**Which of the crystals that contain hafnium has the electronic permittivity we want?**

The search here runs through 8 crystals that contain hafnium, looking for an electronic permittivity of 8.302 within 0.100. Each candidate is calculated in turn with r2SCAN, using the unnamed code. Before these calculations, the crystal structures had been relaxed with PBEsol. The table below lists the band gap of each candidate, taken from earlier calculations.

| candidate | structure | band gap (eV) |
|---|---|---|
| Ba2HfPbO6 | I4/m | 2.78 |
| HfSi2N4 | R3m | 2.77 |
| Hf3N4 | I-43d | 2.23 |
| HfSiC2 | P6_3mc | 1.30 |
| Hf3TiO8 | I-42m | 3.83 |
| ZrHf2N4 | R3m | 1.13 |
| Hf3Si3N8 | P-6 | 2.79 |
| HfO2 | rutile | 4.61 |

Previous results offer a hint for crystals that contain hafnium: where the band gap is larger, the electronic permittivity is mostly lower.

The search starts with Ba2HfPbO6, which gives 4.747. Since the value is below the target, ZrHf2N4 follows, its band gap of 1.13 eV being smaller. It returns 8.345. This crystal fits, and the search ends here.